At which pressure does the lattice parameter c of TiAl3CuPt (Amm2) reach 11.92 Å, within 0.01 Å? This was determined by r2SCAN calculations in VASP. Only the following settings can be computed: 0, 1.5, 3 and 6 GPa.

A first calculation at 0 GPa gives a value of 11.99 Å. The result up to this point is too high. Given that pressure usually shortens the lattice parameters, the setting 3 GPa is taken next, and it gives 11.92 Å. With 11.92 Å at 3 GPa, the target of 11.92 Å is met after two runs.